# Finding the share of C replaced by B that gives Ti3NbC4 (Pmmm) a target lattice parameter c

The goal is the share of C replaced by B that brings the lattice parameter c of Ti3NbC4 (Pmmm) to 6.16 Å, within 0.01 Å. We calculate with PBEsol in VASP. Runs exist only at the following settings: 0, 6.25, 12.5 and 25 %.

At 0 %, the first calculation yields 6.13 Å. A value that is too low at the outermost setting leaves only one direction open. The search therefore tries 12.5 % next and obtains 6.16 Å. With this result inside the tolerance, the search is complete.